This section asks what pressure brings the lattice parameter c of SrTi2SnSe6 (P4/mmm) to 9.75 Å. A tolerance of 0.01 Å applies, and the calculations use PBE in VASP. Runs can be carried out at 0, 1.5, 3, 4.5 and 6 GPa, and at no other setting.

Starting at 0 GPa, the calculation returns 10.01 Å. The value so far is too high. It is known that pressure usually shortens the lattice parameters. The next run therefore uses 3 GPa, which gives 9.87 Å. A linear estimate based on the two most recent runs gives about 5.6 GPa. The nearest setting available is 6 GPa, and the result there is 9.75 Å. This meets the target of 9.75 Å within the tolerance. Three runs were needed in total.